**Finding the strain along [010] under uniaxial stress at which SiGeO4 (Cmmm) reaches a target minimum direct gap**

Calculations with r2SCAN in GPAW 26.7.0 are used to locate the strain along [010] under uniaxial stress at which SiGeO4 (Cmmm) has a minimum direct gap of 3.724 eV, within 0.010 eV. The structures were taken from an earlier relaxation with PBEsol. Calculations are available only at 0, +1, +2 and +3 %.

The first run, at 0 %, gives 3.827 eV.

A value that is too high at the extreme setting of the range leaves only one direction open. The search continued with +1 % and obtained 3.728 eV. The result is close enough to 3.724 eV to lie within the tolerance, so the search stops here.